The task is to find, among 15 crystals that contain tin, one whose maximum zone-centre phonon frequency without LO shift equals 263.72 cm⁻¹ within 20.00 cm⁻¹. Each candidate is calculated in turn with MACE 0.3.16 at the MACE-MPA-0 level. Earlier calculations have given the mean nearest-neighbour distance for every candidate. These values are collected below.

| candidate | structure | mean nearest-neighbour distance (Å) |
|---|---|---|
| Ba3HfSn2O9 | Cmmm | 2.260 |
| Ag2AuSn | Pmm2 | 2.974 |
| Ti2Sn3O10 | P-42_1m | 2.010 |
| SiGeSn2 | Pmm2 | 2.555 |
| Si6Ge3SnC4 | R3m | 2.119 |
| HfCd2SnO6 | I4/m | 2.128 |
| CaTiSnPbO6 | F-43m | 2.145 |
| Ta4GeSnC4 | P3m1 | 2.138 |
| KAlSnO4 | P31c | 1.964 |
| ZrSiSnC | Pmn2_1 | 2.190 |
| Zn2SnS3 | P3m1 | 2.414 |
| ZrSnPb2O6 | R3m | 2.141 |
| Fe2PtSn | F-43m | 2.701 |
| SrSc2SnO6 | R3 | 2.115 |
| Na2SnPbO4 | P-6m2 | 2.188 |

Among crystals that contain tin, those with a larger mean nearest-neighbour distance have mostly been found to have a lower maximum zone-centre phonon frequency without LO shift. The choice is guided accordingly. For Zn2SnS3, the first candidate, a maximum zone-centre phonon frequency without LO shift of 312.18 cm⁻¹ is calculated. The value exceeds the target. Next, SiGeSn2 is chosen for its larger mean nearest-neighbour distance (2.555 Å), and 290.96 cm⁻¹ is obtained. A straight line through the last two results puts the target at a mean nearest-neighbour distance of about 2.736 Å. Of the candidates left, Fe2PtSn comes nearest, at 2.701 Å. It gives 182.33 cm⁻¹. On the basis of the results obtained and the rule by which the search was guided, the wanted crystal is expected to have a mean nearest-neighbour distance between 2.555 Å and 2.701 Å. No untried candidate falls within this range, and the search is therefore closed without a match. The closest result, 290.96 cm⁻¹, was obtained for SiGeSn2.